Choosing the biaxial strain in the (0001) plane that gives Si3GeC4 (P3m1) a target volume per atom

This search seeks the biaxial strain in the (0001) plane for which the volume per atom of Si3GeC4 (P3m1) equals 10.533 Å³ within 0.010 Å³. All runs are PBEsol calculations in VASP 6.6.1. Only the settings -1.5, -1, -0.5 and 0 % are available for calculation.

A first calculation at 0 % gives 10.723 Å³. The last result was too high. The relevant physical fact is that stretching a crystal usually gives it more volume. Accordingly, -0.5 % was chosen next. This run gave 10.628 Å³. A linear estimate from the last two runs places the target near -1.00 %. The run at -1 %, the nearest available setting, gives 10.534 Å³. This is within the tolerance. The search is complete.